### Mean nearest-neighbour distance of Si (diamond) as a function of biaxial strain in the (001) plane

This entry determines the biaxial strain in the (001) plane at which Si (diamond) attains a mean nearest-neighbour distance of 2.367 Å, within a tolerance of 0.001 Å. The calculations use PET-OMat-S and were run in UPET 0.3.1. Calculations can be performed only at the following settings: -1, -0.5, 0, +0.5 and +1 %.

Starting at +1 %, one obtains 2.377 Å.

At this stage the result is too high. It is known that stretching a crystal usually moves its atoms apart, and the search therefore moves to 0 %, where the value is 2.367 Å.

The result is thus close enough to the target, and the search is complete after two runs.